Looking for a transverse speed of sound of 2.563 km/s within 0.030 km/s among 11 crystals that contain arsenic, calculating one candidate at a time with PET-MAD-S 1.6+D3(BJ) in UPET 0.3.1. Earlier calculations give the volume per atom for all candidates, collected in this table.

```
candidate      structure  volume per atom (Å³)
TaRuAs      half-Heusler                 17.19
Al3SbAsP            Imm2                 23.77
In10SbAsP8            Pm                 26.42
AlGa2Sb2As          Imm2                 26.46
In3AsP2             Imm2                 26.21
Al6Sb2As3P          Pmm2                 24.19
In3SbAsP            P3m1                 29.06
GaInAsN             P3m1                 18.66
In4AsP3               Pm                 25.99
Al5SbAs3P           Imm2                 23.29
Li6SbAs           P4/mmm                 15.21
```

Earlier results for crystals that contain arsenic show that those with a larger volume per atom mostly have a lower transverse speed of sound, which helps pick the next candidate.

We started with Al3SbAsP. Its transverse speed of sound comes out at 3.205 km/s. The last result is above the target, so the search moves to a larger volume per atom. AlGa2Sb2As, with 26.46 Å³, gives 2.574 km/s. That settles it: this is the crystal we were looking for.